To locate the biaxial strain in the (10-10) plane that brings the density of MgZnO2 (P3m1) to 4.030 g/cm³ (tolerance 0.008 g/cm³), we carried out a series of PBE calculations with VASP. Calculations are available only at the following settings: -2, -1, 0, +1 and +2 %.

We began at +1 %, which yields 4.073 g/cm³. Because stretching a crystal usually lowers its density, a value that is too high indicates on which side the target lies. The next run was therefore made at +2 % and yielded 4.033 g/cm³. This agrees with the target of 4.030 g/cm³ within the tolerance, and the search ends after two runs.